Goal: find the biaxial strain in the (001) plane at which AlGaInN3 (Cm) has a density of 5.606 g/cm³ (±0.005 g/cm³). All runs used PET-OMat-S in UPET 0.3.1. Runs are only available at -1.5, -1, -0.5 and 0 %.

At -1.5 % the result is 5.641 g/cm³. The value is too high, and since stretching a crystal usually lowers its density, the next run uses -0.5 %. It gives 5.569 g/cm³. The last two runs, joined by a straight line, put the target near -1.01 %. The closest available, -1 %, gives 5.604 g/cm³. That is within the tolerance, so the search stops here.